Here we search among crystals. There are 11 crystals of space group Fmm2 to choose from. We want a shear modulus of 37 GPa (within 5 GPa). Each calculation uses UPET with PET-MAD-S 1.6 and covers one candidate.

We already know the volume per atom of every candidate from earlier calculations. Here they are.

```
candidate       volume per atom (Å³)
TaWMoSi6                       13.62
Ba4Mg2In2Si3Ge                 30.75
Cu12SiGeSn2                    13.03
NbWMoSi6                       13.67
Zn3CdTe2Se2                    27.04
VWMoSi6                        13.00
TiAg4Se2S2                     23.52
Al2Ga2SbAs3                    24.35
Ba4Mg2In2SiGe3                 31.10
ZnCu2SnSe2S2                   21.46
Si9GeSn2                       23.78
```

Among crystals of space group Fmm2, a larger volume per atom mostly goes with a lower shear modulus. This guides our choice. First up: Ba4Mg2In2SiGe3. We get a shear modulus of 28 GPa. With the result below the target, the search moved to Ba4Mg2In2Si3Ge, whose volume per atom is smaller at 30.75 Å³, and obtained 29 GPa. To bring the value up, the next candidate has a smaller volume per atom: Zn3CdTe2Se2 (27.04 Å³). The result is 23 GPa. This is a setback. Zn3CdTe2Se2 took us away from the target, against the rule of thumb. The volume per atom alone does not decide the result. We go on. Since the value is too low, a crystal with a smaller volume per atom is chosen next. This is Al2Ga2SbAs3, with 24.35 Å³, and it gives 37 GPa. This crystal meets the target, 37 GPa, and we stop after four runs.